I want the mean nearest-neighbour distance of HfTaC2 (P-4m2) to come to 2.1233 Å, within 0.0010 Å, and I search for the biaxial strain in the (100) plane that achieves this with PET-OMat-S calculations in UPET 0.3.1. Runs are available at -2, -1, 0, +1 and +2 % and at no other setting.

The first calculation is at 0 %. It gives 2.1128 Å.

With the value too low, I look at what we know: stretching a crystal usually moves its atoms apart. This points me to +1 %, and that run gives 2.1175 Å.

By a straight line through the two most recent points, the target lies at about +2.2 %. At +2 %, the closest setting I can use, I get 2.1231 Å.

The result lies within the tolerance, so I am done after three runs.